Objective: the pressure at which Nb3CrN4 (Imm2) has a density of 8.018 g/cm³, to within 0.020 g/cm³. Method: PET-MAD-S 1.6 as implemented in UPET. Calculations are available only at the following settings: 0, 3, 6 and 12 GPa.

The first setting, 3 GPa, yields 7.920 g/cm³.

The result so far is too low. Given that pressure raises the density, 6 GPa is chosen next and yields 8.007 g/cm³. This lies within the tolerance, and the search ends.